For VNiSi (half-Heusler), the thickness of a film with (110) faces is varied until the mean nearest-neighbour distance is 2.2932 Å within 0.0005 Å. All runs use PBEsol in VASP. The settings open to calculation are 3.8, 5.7, 7.7 and 9.6 Å, and no others.

The first run, at 7.7 Å, gives 2.2947 Å.

Too high. With one run the direction is unknown, so a second run is made at 5.7 Å: 2.2935 Å.

The target is met at 5.7 Å with 2.2935 Å, after two runs.